The question is which strain along [111] under uniaxial stress gives InP (zinc blende) a maximum zone-centre phonon frequency without LO shift of 329 cm⁻¹, within 1 cm⁻¹. It was answered by calculations with Vashishta in LAMMPS 22 Jul 2025. Bear in mind that we can only look at -2, -1, 0, +1 and +2 %, since those are the settings for which runs can be done here.

Starting from −1 %, the first result is 325 cm⁻¹.
The value is below the target. With only one point the direction is not yet known, so we tried 0 % next and got 320 cm⁻¹.
From the last two runs, a linear estimate places the target at about −1.8 %. At −2 %, the closest available setting, the result is 329 cm⁻¹.
The search is finished: the result lies within the tolerance, reached in three runs.

For reference, here are the runs from this entry in the order in which they were done.

```
strain (%)  max. phonon at Γ, no LO shift (cm⁻¹)
−1                                           325
0                                            320
−2                                           329
```